Out of 9 crystals of space group P4/mmm that contain nitrogen we seek one whose density is 5.388 g/cm³ to within 0.200 g/cm³, computing the density for one candidate at a time with PBE in SIESTA.

The mean atomic mass of each candidate is already known and is listed below.

| candidate | mean atomic mass (u) |
|---|---|
| TaCrN2 | 65.2 |
| NbCrN2 | 43.2 |
| La2PN | 80.7 |
| ZrNbCN | 52.5 |
| ZrNbN2 | 53.0 |
| HfNbN2 | 74.9 |
| ZrTi3N4 | 36.4 |
| TiNbN2 | 42.2 |
| ScGaN2 | 35.7 |

For crystals of space group P4/mmm that contain nitrogen, earlier results suggest that the mean atomic mass and the density mostly rise together. Candidates with a higher mean atomic mass are therefore expected to have a higher density.

Candidate 1 is TaCrN2, giving 10.761 g/cm³.

Because the last result exceeds the target, ZrTi3N4 is taken next for its lower mean atomic mass of 36.4 u. Its result is 5.802 g/cm³.

The value is too high. We move to a lower mean atomic mass and take ScGaN2 (35.7 u), which gives 5.423 g/cm³.

The deviation is within the tolerance. The crystal sought has therefore been found after three runs.